Which biaxial strain in the (0001) plane gives K2TaNbO6 (R3m) a minimum direct gap of 2.269 eV, to a tolerance of 0.010 eV? Runs with PBE in CP2K settle the question. Calculations are available at the following settings only: 0, +0.75, +1.5 and +2.25 %.

The search begins at 0 %, which gives 2.196 eV.

The search began at the end of the range. That first value was too low. So the remaining settings all lie on one side. Next comes +1.5 %, which gives 2.341 eV.

Drawing a straight line through the two latest results gives roughly +0.76 %. The run is made at +0.75 %, the nearest available, and returns 2.266 eV.

That result lies within the tolerance, and the search is complete.